Selection from crystals of two elements by mean nearest-neighbour distance

The aim was to find which of 9 crystals of two elements had a mean nearest-neighbour distance of 3.043 Å, within 0.040 Å. The mean nearest-neighbour distance was calculated for one candidate at a time with PBE in CP2K. The candidates, with their mean atomic mass as already known:

| candidate | structure | mean atomic mass (u) |
|---|---|---|
| SiSn | Pmma | 73.4 |
| NbCo3 | P6_3/mmc | 67.4 |
| RuGe | CsCl type | 86.8 |
| TaN | P-62m | 97.5 |
| Nb2O5 | Cmmm | 38.0 |
| Al2Ni | Immm | 37.6 |
| MgPd3 | Cmmm | 85.9 |
| PbS | NiAs type | 119.6 |
| PbTe | zinc blende | 167.4 |

The candidates were ordered using earlier results for crystals of two elements: in those, a higher mean atomic mass mostly meant a larger mean nearest-neighbour distance.

The calculation for MgPd3, taken first, gave 2.774 Å. Since the value fell short of the target, PbS, with its higher mean atomic mass of 119.6 u, was taken next, giving 3.028 Å. The crystal sought had been found, after two runs.